Target: a band gap of 2.305 eV ± 0.010 eV for SiGeSnN4 (Cm). Parameter varied: biaxial strain in the (001) plane. Method: GLLB-SC, GPAW 26.7.0. The crystal structures had been relaxed beforehand with PBEsol. The available settings are limited to -1, -0.5, 0, +0.5 and +1 %, and each run uses one of these.

The first run is made at 0 % and gives 2.365 eV. This is too high. As the direction is not yet known, a second run is made at −0.5 %, giving 2.413 eV. Estimate (straight line through the last two runs): about +0.63 %. Next run at +0.5 %, nearest available. Result: 2.300 eV. That lies within the tolerance, and no further runs are needed.